Calculations with PBE, run in VASP 6.6.1, are used to find the pressure that gives AlGaIn2S6 (P-6m2) a lattice parameter a of 3.964 Å within 0.002 Å. Runs may be made at 0, 1, 2 and 3 GPa. No other settings are possible.

At 0 GPa, the first calculation yields 3.997 Å. As pressure usually shortens the lattice parameters, and the present result is too high, the setting 2 GPa lies on the appropriate side. Its run gives 3.963 Å. The target is 3.964 Å, and this result falls within the tolerance. The search ends after two runs. By interpolation between the runs, the exact value of 3.964 Å corresponds to about 1.94 GPa.